### Screening crystals that contain bismuth for a chosen degree of spin polarisation near the Fermi level

Our goal is a crystal with a degree of spin polarisation near the Fermi level of 54.4 %, allowing 3.0 % either way. There are 12 crystals that contain bismuth to choose from, and each calculation, done with PBEsol in GPAW, covers one of them. All crystal structures were first relaxed with PBE, and the calculations were then done on those structures. To guide the choice, we use the mean atomic mass, which is known for all candidates:

```
candidate    structure  mean atomic mass (u)
NbMnBi2          P-3m1                   141
AlRuBi2O6           R3                    64
SrCaMn2Bi4        P4mm                   134
MnFeBi2O6           R3                    62
MnBi         NiAs type                   132
BiFeO3             R3c                    63
MnSnBi            Fmmm                   128
BaSrCrBiSe6      F-43m                    96
Cr3Fe3Bi2        P-6m2                    93
Mn3Cr3Bi2        P-6m2                    92
Ca2FeMoBi4       P-4m2                   133
Cr3Co3Bi2        P-6m2                    94
```

To choose the next candidate, we use a trend from earlier results for crystals that contain bismuth: where the mean atomic mass is higher, the degree of spin polarisation near the Fermi level is mostly lower.

1. As a first try we take MnSnBi. The calculated degree of spin polarisation near the Fermi level is 19.0 %.
2. Being below the target, the result points to a lower mean atomic mass. For Cr3Fe3Bi2 (mean atomic mass 93 u), the calculation gave 22.8 %.
3. Since the result is too low, BiFeO3 comes next. Its mean atomic mass of 63 u is lower. The calculation gives 56.3 %.

This crystal meets the target, and we have found it after three runs.